The question is which biaxial strain in the (001) plane brings the mean nearest-neighbour distance of TiVO4 (Pc) to 1.890 Å, within 0.001 Å. Each run uses PET-OMat-S in UPET. The search is limited to runs at 0, +0.75, +1.5 and +2.25 %.

The first run, at 0 %, gives 1.895 Å.

The first run used the extreme setting and gave a value that is too high, so only settings on one side remain. The next is +1.5 %, which gives 1.885 Å.

A straight line through the last two runs reaches the target at about +0.75 %. The nearest available setting, +0.75 %, gives 1.890 Å.

The result lies within tolerance, and the search is complete after three runs.